## On the strain along [0001] under uniaxial stress required for a given density of Ta3Nb3Ge2 (R32)

To find the strain along [0001] under uniaxial stress at which Ta3Nb3Ge2 (R32) has a density of 12.047 g/cm³ (within 0.006 g/cm³), I ran a series of PET-OMAD-S calculations in UPET. No settings other than -1.5, -0.75, 0, +0.75 and +1.5 % can be used for the runs.

At 0 %, the calculation gives 12.024 g/cm³. Because stretching a crystal usually lowers its density, and the current value is too low, the appropriate next step is -0.75 %. The run there gives 12.050 g/cm³. With the result inside the tolerance, the search stops at this point. For reference, interpolation between the calculated points puts the exact value of 12.047 g/cm³ at roughly -0.663 %.